The elastic constant C11 of crystals of two elements and the search for a prescribed value

An elastic constant C11 of 347 GPa, within 20 GPa, is to be found among 16 crystals of two elements. Calculations with AM05 in VASP are carried out for one candidate at a time.

The volume per atom of each candidate is known from earlier calculations and is listed in the table below.

| candidate | structure | volume per atom (Å³) |
|---|---|---|
| PtSn2 | fluorite | 22.32 |
| YB6 | Pm-3m | 9.68 |
| TiRu | CsCl type | 14.06 |
| TaC | rock salt | 10.91 |
| AlN | wurtzite | 10.45 |
| HfRu | CsCl type | 16.36 |
| LaN | rock salt | 18.12 |
| WO3 | ReO3 type | 13.81 |
| RuGe | CsCl type | 13.47 |
| AlNi | CsCl type | 11.72 |
| GaIr3 | Cu3Au type | 14.02 |
| SnSe | rock salt | 26.36 |
| ZrRu | CsCl type | 16.83 |
| WMo | CsCl type | 15.46 |
| AuPd | CsCl type | 15.72 |
| Mg2Ge | antifluorite | 21.62 |

In earlier results for crystals of two elements, the elastic constant C11 mostly falls as the volume per atom rises, a larger volume per atom going with a lower elastic constant C11. This trend guides the selection.

The first candidate is WO3, for which an elastic constant C11 of 644 GPa is obtained. A crystal with a larger volume per atom is needed because the last value is too high. The choice falls on Mg2Ge (volume per atom 21.62 Å³), which gives 111 GPa. A straight line through the last two results places the target at a volume per atom of about 18.16 Å³. Of the candidates left, LaN comes nearest, with 18.12 Å³, and it gives 215 GPa. To raise the result, a crystal with a smaller volume per atom is required, and WMo, with 15.46 Å³, is selected. It gives 530 GPa. From a straight line through the two most recent results, a volume per atom of about 17.01 Å³ is expected to meet the target. The next candidate is ZrRu, whose volume per atom of 16.83 Å³ comes closest, and the result is 360 GPa. After five runs, ZrRu is found to meet the target, with 360 GPa.